Search for the biaxial strain in the (0001) plane that gives NaNbO3 (R-3) a target strain normal to the plane

At which biaxial strain in the (0001) plane does NaNbO3 (R-3) have a strain normal to the plane of 1.414 %? A deviation of up to 0.100 % is accepted. The search uses SevenNet-l3i5 calculations run in SevenNet. The set of accessible settings is limited to -2, -1, +1 and +2 %.

At +2 %, the first run gives -1.280 %. The current value is too low. It is known that a crystal that is stretched in a plane usually gets thinner across it. The next setting is chosen on that basis. The run uses -1 %. It gives 0.706 %.

Drawing a straight line through the last two runs puts the target at about -2.1 %. The run is made at -2 %, as close as possible. It gives 1.447 %. This lies within the tolerance. The search ends after three runs.